# Finding the biaxial strain in the (001) plane that gives HfTi3O8 (Immm) a chosen volume per atom

Here we look for the biaxial strain in the (001) plane at which the volume per atom of HfTi3O8 (Immm) equals 11.482 Å³, within 0.020 Å³, based on PET-OMat-S calculations in UPET 0.3.1. Runs are available only at the following settings: 0, +0.75, +1.5 and +2.25 %.

A first run at 0 % yields 11.194 Å³. The value so far is too low. Since stretching a crystal usually gives it more volume, the next setting to try is +1.5 %, and it gives 11.479 Å³. This is close enough to 11.482 Å³, so no further runs are needed.